The question here is which thickness of a film with (11-20) faces gives B2PN (P3m1) an electron affinity of 4.66 eV, within 0.07 eV, and we settled it with LDA calculations in CP2K 2026.2. The crystal structures had been relaxed beforehand with PBEsol. The available runs are restricted to 4.3, 5.8, 7.2 and 8.6 Å, and intermediate settings were not computed.

The search began at 7.2 Å, where the value is 4.18 eV. That falls short of the target. To learn which way to move, we ran a second calculation at 8.6 Å, with a result of 4.16 eV. Moving the wrong way, the result called for a run on the other side, at 5.8 Å, which yields 4.69 eV. The target, 4.66 eV, is thus reached within the tolerance after three runs, and the search ends.